## Finding the biaxial strain in the (001) plane at which Ti2NbVSi4 (Pmmm) reaches a set strain normal to the plane

Using PBE in VASP, I search for the biaxial strain in the (001) plane that gives Ti2NbVSi4 (Pmmm) a strain normal to the plane of -2.8 %, with a tolerance of 0.3 %. Only the following settings can be used for a run: -3, -1.5, +1.5 and +3 %.

The first run, at -1.5 %, gives 1.7 %. At this point the result was too high. It is known that a crystal that is stretched in a plane usually gets thinner across it, so the next run used +3 % and gave -2.9 %. This result is close enough to the target of -2.8 %, and I end the search after two runs.